# Screening crystals that contain vanadium for a target Young's modulus

Among 9 crystals that contain vanadium, the aim is to find one whose Young's modulus is 116.16 GPa, within 10.00 GPa. Each candidate is calculated in turn with PET-OMAD-S using UPET. Earlier calculations give the mean nearest-neighbour distance of each candidate, as listed below.

```
candidate	structure	mean nearest-neighbour distance (Å)
HfV5CN5	P3m1	2.0476
Ta4NbVN6	P-6	2.0625
V3Sn	Pm-3n	2.5211
HfTaVC3	P3m1	2.1708
V4InC3	P6_3/mmc	2.1300
Ta2NbV2C5	Imm2	2.1213
VMo3N4	P-6m2	2.1249
TaV4	C2/m	2.5338
NbVFe2Sb2	P-4m2	2.5133
```

In earlier results for crystals that contain vanadium, mean nearest-neighbour distance and Young's modulus have mostly moved in opposite directions, a larger mean nearest-neighbour distance going with a lower Young's modulus. This helps decide which candidate to try. For the first candidate, V4InC3, the result is 304.41 GPa. Too high, so NbVFe2Sb2 is tried next, with a larger mean nearest-neighbour distance of 2.5133 Å. Its result is 146.11 GPa. That is too high, so a crystal with a larger mean nearest-neighbour distance comes next: TaV4, whose mean nearest-neighbour distance is 2.5338 Å. It gives 63.54 GPa. That is too low, so a crystal with a smaller mean nearest-neighbour distance comes next: V3Sn, whose mean nearest-neighbour distance is 2.5211 Å. It gives 116.00 GPa. This crystal is the one that was looked for, so the search ends after four runs.